**Tuning the lattice parameter c of LiCuAgS2 (I-4m2) by pressure**

The aim is to find the pressure at which LiCuAgS2 (I-4m2) has a lattice parameter c of 11.478 Å, within 0.010 Å. Method: PBEsol in VASP 6.6.1. Runs are possible only at the following settings: 0, 2, 4 and 8 GPa.

The search starts at 4 GPa, with a result of 11.601 Å. 8 GPa comes next, because pressure usually shortens the lattice parameters and the value so far is too high. It gives 11.484 Å. The result lies within the tolerance, so no further run is needed.